**Control of the density of Ta5MoN6 (P-6m2) by the biaxial strain in the (0001) plane**

Calculations with PBEsol in VASP locate the biaxial strain in the (0001) plane at which the density of Ta5MoN6 (P-6m2) comes to 13.704 g/cm³, accepting a deviation of 0.040 g/cm³. We compute this quantity only at -1.2, 0, +1.2 and +2.4 %.

We start at 0 % and obtain 14.240 g/cm³.

With the current value too high, we turn to +2.4 %, because stretching a crystal usually lowers its density. This run yields 13.706 g/cm³.

The result meets the tolerance, and no further runs are needed.